# Finding the biaxial strain in the (001) plane that gives Na2HgO2 (I4/mmm) a chosen band gap

Here the biaxial strain in the (001) plane serves as the setting to be tuned. The goal is a band gap of 1.907 eV for Na2HgO2 (I4/mmm), within 0.010 eV, as calculated with r2SCAN in VASP. The search is restricted to -4.5, -3, -1.5 and 0 %, since runs are possible at these settings alone.

The search begins at 0 %, which gives 2.051 eV. The first run was made at an extreme setting. Its result was too high. This left only the settings on one side as candidates. The next choice was -1.5 %, which gave 1.972 eV. The last two runs suggest, by a linear estimate, a setting of about -2.7 %. The closest available one is -3 %. It gives 1.903 eV. This value is within the tolerance. The search ends after three runs.